Target: an elastic constant C11 of 221.50 GPa, within 10.00 GPa, among 12 crystals of three elements. Each candidate is calculated in turn with PET-OMat-S+D3(BJ) in UPET.

The volume per atom of each candidate is known from earlier calculations:

```
candidate	structure	volume per atom (Å³)
LiInS2	I-42d	22.1
Sr3SbCl3	Pm-3m	34.8
YPS4	I-4	22.3
Ga3InTe4	P3m1	31.1
HfSiC2	R3m	13.0
SiGe5N8	R-3m	9.7
Hf3Si3N8	R3	11.6
RbMgSb	P4/nmm	32.9
Hg7Se2S5	R3m	26.9
YInN2	R-3m	13.5
ZrSn3Se8	P-3m1	25.5
HfSO	P2_13	15.0
```

In crystals of three elements, earlier results link a larger volume per atom mostly to a lower elastic constant C11. This trend guides which candidate comes next. First, Hg7Se2S5 is calculated: 78.55 GPa. This is too low, so a crystal with a smaller volume per atom is next: HfSO, at 15.0 Å³. It gives 220.60 GPa. The result is within tolerance, and the search ends with this crystal after two runs.